The question here is which shear strain between [0001] and [1-100] brings the Fermi velocity of WMoN2 (P-3m1) to 7.164 ×10⁵ m/s within 0.009 ×10⁵ m/s, and we address it with PBE in CP2K. Because the runs could be performed only at 0, +1.5, +3 and +4.5 %, the search for the wanted value is restricted to these settings.

At 0 %, the initial run gives 7.245 ×10⁵ m/s. With the first run at a limit of the range and its value too high, the search could move in one direction only. It turned next to +1.5 %, and the result was 7.227 ×10⁵ m/s. The direction was right, the distance not yet sufficient, so the next run at +4.5 % gives 7.072 ×10⁵ m/s. A linear estimate from the last two runs points to about +2.7 %, so we run at +3 %, the closest available setting, and obtain 7.165 ×10⁵ m/s. This meets the target of 7.164 ×10⁵ m/s within the tolerance, and the search stops.